# Tuning the mean nearest-neighbour distance of RhRu (C2) by pressure

This run series determines the pressure at which the mean nearest-neighbour distance of RhRu (C2) reaches 2.6000 Å, within 0.0020 Å. Each run is a PBEsol calculation in GPAW. Runs are possible only at the following settings: 0, 4, 8, 12 and 16 GPa.

The first run is at 8 GPa. It gives 2.6176 Å. The value so far is too high. Since pressure usually brings the atoms closer together, the next setting is taken from the side this points to. That setting is 12 GPa. It gives 2.6086 Å. A straight line through the last two runs reaches the target at about 15.8 GPa. The nearest available setting is 16 GPa. The run at 16 GPa gives 2.6000 Å. The result is close enough to the target. The search finishes after three runs.